Out of 10 crystals of three elements, we wanted the one whose density is 2.76 g/cm³, give or take 0.30 g/cm³. Each candidate was calculated in turn with SOGGA11, using VASP 6.6.1. For each candidate, the mean atomic mass is already known, as listed below.

| candidate | structure | mean atomic mass (u) |
|---|---|---|
| Ga3AlAs4 | Amm2 | 67.0 |
| Lu2BiN | P4/nmm | 143.2 |
| Sr2TiO4 | I4/mmm | 41.0 |
| Ba2AuP | Heusler | 125.7 |
| W3MoN4 | P-6m2 | 87.9 |
| Mg3BN3 | P4/mmm | 18.0 |
| V2SnC | P6_3/mmc | 58.2 |
| Ga4SbP3 | P-43m | 61.7 |
| BaAl2O4 | P6_322 | 36.5 |
| InAlN2 | P-4m2 | 42.5 |

Among crystals of three elements, a higher mean atomic mass has mostly gone with a higher density in earlier results. I used that to guide the choice.

Starting with V2SnC, the calculated density is 6.80 g/cm³. The result is above the target. I therefore moved to a crystal with a lower mean atomic mass, namely BaAl2O4 (36.5 u), which gives 3.86 g/cm³. The last two results, joined by a straight line, reach the target at a mean atomic mass near 28.4 u. Mg3BN3 is the nearest remaining candidate, at 18.0 u, and comes out at 2.79 g/cm³. This is close enough to the target of 2.76 g/cm³, so the search ends here, after three runs.